Among 15 crystals of three elements, one with a maximum zone-centre phonon frequency without LO shift of 898.87 cm⁻¹, within 20.00 cm⁻¹, is to be found. Candidates are calculated one by one with rigid-ion Morse in LAMMPS 22 Jul 2025.

From earlier calculations we already know the mean nearest-neighbour distance of every candidate. These values are collected in the following table.

| candidate | structure | mean nearest-neighbour distance (Å) |
|---|---|---|
| AlCuO2 | P6_3/mmc | 1.8586 |
| Ca3ZnO4 | P-6m2 | 2.2167 |
| TiSiO4 | C222_1 | 1.6632 |
| Al2GeO5 | Pnma | 1.7311 |
| Li8SnO6 | P6_3cm | 1.9464 |
| SiSn3O8 | Cmmm | 1.9257 |
| SiSn3O8 | Immm | 1.9245 |
| Zr3GeO8 | Immm | 1.9893 |
| Ba4SrO5 | I4/m | 2.6518 |
| ZnSiO3 | Cm | 1.7487 |
| BaCa3O4 | C2/m | 2.4041 |
| Ca2SnO4 | Pbam | 2.1309 |
| MgSiO3 | R3c | 1.8042 |
| SrSnO3 | cubic perovskite | 2.2025 |
| CaTiO3 | I4/mcm | 2.0460 |

We can be guided by a trend seen before in crystals of three elements: those with a larger mean nearest-neighbour distance mostly have a lower maximum zone-centre phonon frequency without LO shift.

Starting with Li8SnO6, we find a maximum zone-centre phonon frequency without LO shift of 801.23 cm⁻¹. The result is below the target. The next candidate should have a smaller mean nearest-neighbour distance, so we take MgSiO3 (1.8042 Å) and obtain 950.06 cm⁻¹. The linear estimate from the last two results is a mean nearest-neighbour distance of about 1.8531 Å. We take AlCuO2, whose mean nearest-neighbour distance of 1.8586 Å is nearest, and obtain 978.85 cm⁻¹. The value for AlCuO2 is further from the target than before. This shows that the mean nearest-neighbour distance alone does not fix the result, and the search continues. Since the value is too high, we look for a larger mean nearest-neighbour distance. SiSn3O8 (Cmmm), at 1.9257 Å, gives 907.62 cm⁻¹. That matches the target of 898.87 cm⁻¹, and the search is complete.